### Crystals of three elements: finding a match for a target band gap

Which of these 10 crystals of three elements has a band gap of 1.42 eV, within 0.09 eV? We find out by calculating band gap for one candidate after another with LDA in PySCF 2.15.1. Before any of this, the crystal structures were relaxed using PBEsol. We already have the mean atomic mass for every candidate, listed below.

| candidate | structure | mean atomic mass (u) |
|---|---|---|
| ScPtSb | half-Heusler | 120.6 |
| Pb2TeS | P4/mmm | 143.5 |
| BaLiBi | P6_3/mmc | 117.8 |
| Mg2SeS | P3m1 | 39.9 |
| InAu4Bi | R3 | 185.3 |
| Li2SnO3 | Cmc2_1 | 30.1 |
| HfSn3O8 | Pmmm | 55.2 |
| Cd2SbBr | P3m1 | 106.6 |
| Al5As4P | Imm2 | 46.6 |
| Si4Ge5Sn3 | P3m1 | 69.3 |

For crystals of three elements, a higher mean atomic mass has mostly gone with a smaller band gap in earlier results, so that's a useful guide here.

Starting with Si4Ge5Sn3, the result is 0.00 eV. This is too low. A crystal with a lower mean atomic mass is next. This is Li2SnO3, with a mean atomic mass of 30.1 u. It gives 2.21 eV. The linear estimate from the last two results says mean atomic mass should be about 44.1 u. We take Al5As4P, with 46.6 u, the closest left, and get 1.38 eV. That does it: Al5As4P gives 1.38 eV, which meets the target of 1.42 eV after three runs.